Screening crystals of space group Fm-3m for a target density

Which of 11 crystals of space group Fm-3m has a density of 19.58 g/cm³, within 0.30 g/cm³? The density is calculated for one candidate at a time with PBEsol in the unnamed plane-wave code. Known values of mean atomic mass for the candidates are listed in the following table.

| candidate | mean atomic mass (u) |
|---|---|
| La2TiZnO6 | 48.71 |
| La2TiFeO6 | 47.75 |
| KBaV2O6 | 37.43 |
| Al7Ag | 37.09 |
| Cs2LiLaF6 | 52.57 |
| LiPt7 | 171.56 |
| LiOsSn2O6 | 53.06 |
| Zr3PbO4F6 | 47.06 |
| Ba2RuSnO6 | 59.04 |
| ZrTaF6 | 48.27 |
| Cu7Au | 80.22 |

Earlier results for crystals of space group Fm-3m show that those with a higher mean atomic mass mostly also have a higher density. This relation guides the choice of the next candidate.

For the first candidate, KBaV2O6, the density comes out as 5.50 g/cm³. Since the value falls short of the target, the next candidate has a higher mean atomic mass. This is LiPt7 (171.56 u), which yields 19.57 g/cm³. With this result inside the tolerance, the crystal is identified and the search stops.